At which pressure does the lattice parameter b of TiRuO4 (P2_1/c) come to 4.912 Å, within 0.003 Å? This is determined here by calculations with MACE-MPA-0, carried out in MACE. Only the settings 0, 2.5, 5 and 10 GPa were available for the runs.

At 0 GPa, the first calculation gives a value of 4.929 Å. At this point the result is too high. It is known that pressure usually shortens the lattice parameters. This points the search toward 5 GPa, where the value is 4.898 Å. A linear estimate from the last two results places the target near 2.7 GPa, so the next run is at 2.5 GPa, the closest available setting. It yields 4.914 Å. After three runs, the target is reached: 2.5 GPa gives 4.914 Å, close enough to 4.912 Å.